Aim: find among 13 crystals of space group R3m one whose Young's modulus is 46 GPa, within 10 GPa. Candidates are run one by one with PET-MAD-S 1.6 in UPET. Values of volume per atom already calculated for the candidates:

| candidate | volume per atom (Å³) |
|---|---|
| YSc3AlN5 | 11.303 |
| Mg5Te4S | 31.291 |
| Cu5SeS4 | 17.775 |
| BePbAs2 | 23.758 |
| Al3B2Sb3As2 | 22.520 |
| Sr2HgPt | 36.440 |
| Be4CdS5 | 16.337 |
| Al4SiC2 | 13.693 |
| HgSnBi2 | 38.543 |
| MgHgTeSe | 31.115 |
| MgZn2BeS4 | 19.021 |
| Ta2NbWC4 | 10.958 |
| In4As2PN | 24.224 |

Previous results suggest that, for crystals of space group R3m, the Young's modulus is mostly lower where the volume per atom is larger. Candidates are picked with this in mind.

The first candidate is Be4CdS5, and its Young's modulus comes out as 120 GPa. As the result is above the target, the next candidate should have a larger volume per atom. Al3B2Sb3As2, at 22.520 Å³, comes out at 101 GPa. That is too high, so a crystal with a larger volume per atom is next: In4As2PN, whose volume per atom is 24.224 Å³. It gives 74 GPa. Since that is too high, MgHgTeSe is run next for its larger volume per atom (31.115 Å³). It gives 39 GPa. That matches the target of 46 GPa. Search closed after four runs.